Which biaxial strain in the (110) plane gives CdO (zinc blende) an in-plane stress of 1.180 GPa, within 0.200 GPa, is the question here, and calculations with PBEsol in GPAW 26.7.0 settle it. Only the settings -2, -1, +1 and +2 % enter the calculations, so the answer must come from among them.

The search starts at -2 %, where the result is -1.882 GPa. The value so far is too low. Since more stretching needs more tensile stress, the search moves to -1 %, which gives -0.997 GPa.

A linear estimate places the target at about +1.5 %. Taking the nearest available setting, +1 %, we obtain 1.120 GPa. This meets the target of 1.180 GPa within the tolerance, so no further runs are needed.